# Which of the crystals of space group Cm has the wanted minimum direct gap

The question is this. Which of 15 crystals of space group Cm has a minimum direct gap of 1.19 eV, within 0.10 eV? The minimum direct gap is calculated for one candidate at a time, with HSE06@PBE in GPAW 26.7.0. The structures used here come from an earlier relaxation with PBE.

The mean atomic mass requires no new calculation. The table shows it for every candidate.

| candidate | mean atomic mass (u) |
|---|---|
| K4P3I3 | 63.0 |
| AlGaInP3 | 50.7 |
| Ca2Mg4Bi3Sb | 92.6 |
| Ca2Mg4Bi3P | 83.5 |
| GaInBN3 | 39.6 |
| Al3Ga3In2N8 | 39.5 |
| Ca2Mg4Bi3As | 87.9 |
| AlGa7As7P | 66.9 |
| YAl3N4 | 28.2 |
| Al3GaAs3P | 50.8 |
| Al3In2As3P2 | 59.7 |
| SiGe2Sn3C6 | 50.1 |
| Al4GaAsP4 | 37.6 |
| HfSi2GeO8 | 36.3 |
| MgZn2CdTe4 | 97.2 |

For crystals of space group Cm, earlier results indicate that the mean atomic mass and the minimum direct gap tend to move in opposite directions. This informs which candidate to try.

The search starts with K4P3I3, which gives 2.70 eV.

This is too high. The next candidate should have a higher mean atomic mass. We take Ca2Mg4Bi3Sb, with a mean atomic mass of 92.6 u. It gives 1.29 eV.

The result matches the target of 1.19 eV. This crystal is the one sought.